The aim is an electron affinity of 3.062 eV (within 0.200 eV) among 10 films with (010) faces that contain oxygen. r2SCAN+rVV10 calculations in VASP treat one candidate at a time. The structures used here come from relaxations with r2SCAN.

The table below lists the band gap of each candidate, known from earlier calculations.

```
candidate       crystal structure    film  band gap (eV)
Sc2HfGeO7(010)                 Cm   4.4 Å           3.82
LiHC2O2(010)                  P-1   9.4 Å           3.42
TiGeO4(010)                  Cmmm   9.6 Å           1.13
ZrGeO4(010)                  Cmmm  10.0 Å           1.18
Bi2O3(010)                 P2_1/c   8.1 Å           2.92
NbVO5(010)                     Cm   9.2 Å           2.07
KClO3(010)                 P2_1/m  11.2 Å           5.73
SnSiO4(010)              P2_12_12   7.4 Å           2.23
ZrO2(010)                  P2_1/c  10.4 Å           2.43
Ta2O5(010)                   Pmmn  19.5 Å           1.45
```

Among films with (010) faces that contain oxygen, a larger band gap has mostly gone with a smaller electron affinity in earlier results. The choice of candidates follows this trend.

Starting with KClO3(010) yields 1.289 eV. Next is LiHC2O2(010), whose band gap of 3.42 eV is smaller. Its result is 3.198 eV. Matching the target of 3.062 eV, this crystal is the one sought, found after two runs.